# Finding the biaxial strain in the (100) plane at which In8AsN7 (Cm) reaches a given mean nearest-neighbour distance

The target is a mean nearest-neighbour distance of 2.2193 Å for In8AsN7 (Cm), within 0.0008 Å, and the setting to find is the biaxial strain in the (100) plane. The runs used PBE in the unnamed code. We can only run the calculations at -1, 0, +1 and +2 %.

Starting at 0 % gives 2.2119 Å. The value so far is too low. Since stretching a crystal usually moves its atoms apart, the next run was +1 %, which gave 2.2172 Å. Right direction, too short a step. Going further, to +2 %, gives 2.2212 Å. There is no setting that meets 2.2193 Å within the tolerance. The results for the neighbouring settings +1 % and +2 % lie on either side of it, and neither is close enough. +2 % is the closer one, at 2.2212 Å. Joining the two results with a straight line gives about +1.5 % for the target.